# Determination of the pressure that yields a prescribed minimum direct gap in AlIn4P5 (Imm2)

A sequence of runs with GLLB-SC in GPAW is carried out to identify the pressure at which the minimum direct gap of AlIn4P5 (Imm2) equals 2.470 eV within 0.040 eV. The geometries used here had been obtained beforehand by relaxation with PBE. The settings considered here are restricted to 0, 2, 4, 6 and 8 GPa.

The first run, at 4 GPa, yields 2.186 eV. The result falls short of the target. A second run, at 6 GPa, is needed to establish the direction, and it gives 2.348 eV. From a straight line through the two most recent results, the target is expected at about 7.5 GPa. The run is made at 8 GPa, the nearest available setting, and gives 2.498 eV. The result is therefore sufficiently close to the target of 2.470 eV, and no further runs were needed.